There are 13 crystals of space group P3m1 to choose from, and the target is a band gap of 0.68 eV, within 0.10 eV. Each candidate gets its own G0W0@HSE06 calculation in VASP. The atoms sit where a prior relaxation with r2SCAN placed them. Already on hand for all candidates is the mean atomic mass, given below.

```
candidate    mean atomic mass (u)
Zn2BeSeS2                      47
AlGa7N8                        39
MgCd2O3                        50
MgSnPbS3                       74
AlInAsP                        62
ZnCd3Se4                       90
AlInSbAs                       85
MgZn2O3                        34
MgSnPbSe3                      98
MgHfN2                         58
MgTiN2                         25
MgSnPbTe3                     122
Zn3CdTe2Se2                    90
```

A useful pattern holds for crystals of space group P3m1 in earlier results: a higher mean atomic mass mostly comes with a smaller band gap. To begin, MgHfN2 is calculated. Its band gap is 3.81 eV. Above the target, then. Next in line is MgSnPbTe3, chosen for its higher mean atomic mass of 122 u, and it gives 0.51 eV. To bring the value up, a crystal with a lower mean atomic mass is chosen: MgSnPbSe3, at 98 u. It gives 0.62 eV. This crystal fits, and the search ends here.